The exercise asked which of 15 crystals that contain zinc had a band gap of 0.52 eV, within 0.10 eV. The band gap was calculated with PBE+D3 in CP2K, one candidate at a time. Before these calculations, the crystal structures had been relaxed with PBEsol. Before any runs were made, the mean atomic mass of every candidate was available, and the table listed it.

\begin{tabular}{lrr}
\hline
candidate & structure & mean atomic mass (u) \\
\hline
ZnCdTe2 & R3m & 108.25 \\
MgZn2Cd2O5 & Cm & 45.99 \\
ZnCdTe2 & P-4m2 & 108.25 \\
Mg2ZnO3 & P-3m1 & 27.00 \\
MgZnCdSe3 & P3m1 & 73.17 \\
Mg5Zn2O7 & C2/m & 26.02 \\
Zn2Cd2TeSe3 & Cm & 90.01 \\
MgZnSi2N4 & P2\_1 & 25.24 \\
MgZnO2 & C2/m & 30.42 \\
MgZnCdO3 & P3m1 & 41.68 \\
ZnHg2Te3 & Cc & 141.56 \\
Mg2ZnO3 & Immm & 27.00 \\
ZnCdHgTe3 & P1 & 126.86 \\
Mg2ZnCdO4 & P4/mmm & 36.30 \\
MgZn4CdSe6 & C2 & 72.67 \\
\hline
\end{tabular}

Earlier data on crystals that contain zinc showed a higher mean atomic mass mostly paired with a smaller band gap. The next candidate was chosen with this in mind.

Starting with MgZnCdSe3, we found a band gap of 0.00 eV. Since the value was below the target, the search moved to a lower mean atomic mass with MgZn2Cd2O5, at 45.99 u, which gave 0.48 eV. The result was within the tolerance of the target, which identified this crystal as the one sought.